**Which pressure brings Si7Ge (Amm2) to the set volume per atom**

Target: a volume per atom of 19.75 Å³ for Si7Ge (Amm2), within 0.06 Å³, to be reached by adjusting the pressure. Runs use PBEsol in VASP 6.6.1. Possible settings: 0, 1.5, 3, 4.5 and 6 GPa only.

Run one is at 0 GPa and gives 20.35 Å³.

Pressure lowers the volume per atom. With the current value too high, that points to 3 GPa, which gives 19.73 Å³. The search ends with this run, as the result lies within the tolerance.